Task: among 13 crystals of two elements, find one with a density of 10.059 g/cm³ to within 0.500 g/cm³. Candidates are calculated one after another with PBEsol in GPAW 26.7.0.

We already have the mean atomic mass for all candidates, listed here:

```
candidate           mean atomic mass (u)
Li5Zn2 (R-3m)                         24
TaMo (P4/nmm)                        138
BSb (R-3m)                            66
CuPt7 (Fm-3m)                        179
AlRu3 (Immm)                          83
Cu3Au (Cu3Au type)                    97
Ag3Rh (Cu3Au type)                   107
Zn4Fe3 (C2/m)                         61
Nb2Hg (P6_3/mmc)                     129
Si7Ge (Pmm2)                          34
PtP2 (Pa-3)                           86
MgW (Cmmm)                           104
WB4 (Immm)                            45
```

Earlier results for crystals of two elements show that those with a higher mean atomic mass mostly have a higher density, which helps pick the next candidate.

Run 1 is Zn4Fe3, and the density comes out as 8.282 g/cm³. Below target. Next is AlRu3, with a higher mean atomic mass (83 u). Result: 10.262 g/cm³. So this crystal is the one the search was after. Done after two runs.